This search runs through 12 antimony-doped crystals that contain germanium, one calculation at a time, until one has a maximum gap near the Fermi level of 0.48 eV, within 0.04 eV. All calculations use r2SCAN in VASP 6.6.1. Previous calculations have established the change in volume per atom of every candidate. These values are collected in the following table.

```
candidate  crystal structure                      defect  change in volume (%)
Si2GeSn                 Pmm2  Sb-doped, cell of 24 atoms                  2.46
Be2SiGeP4                I-4  Sb-doped, cell of 32 atoms                  2.58
Si7Ge9                  P3m1  Sb-doped, cell of 48 atoms                  1.17
Si7Ge                   P3m1  Sb-doped, cell of 32 atoms                  1.33
GeBi2O5               Cmc2_1  Sb-doped, cell of 32 atoms                  3.09
Ge4Te3Se                  Pm  Sb-doped, cell of 32 atoms                  0.37
Mg2Ge           antifluorite  Sb-doped, cell of 24 atoms                  2.52
Mg8SiGe3               Pm-3m  Sb-doped, cell of 24 atoms                  2.29
Si6Ge                    R3m  Sb-doped, cell of 42 atoms                  0.93
CdGeO3                  R-3c  Sb-doped, cell of 40 atoms                  3.52
Si2Ge                     Pm  Sb-doped, cell of 24 atoms                  2.11
SiGe2SnO8               Imm2  Sb-doped, cell of 36 atoms                  3.54
```

In earlier results for antimony-doped crystals that contain germanium, the change in volume per atom and the maximum gap near the Fermi level have mostly risen together, so that a larger change in volume per atom meant a larger maximum gap near the Fermi level. The search follows this trend.

1. For Sb-doped Si2Ge, tried first, the maximum gap near the Fermi level is 0.56 eV.
2. Too high, so we move to a smaller change in volume per atom. The choice is Sb-doped Si7Ge, whose change in volume per atom is 1.33 %, and its result is 0.47 eV.

With this, the target of 0.48 eV is met within the tolerance, and the search among the crystals is over.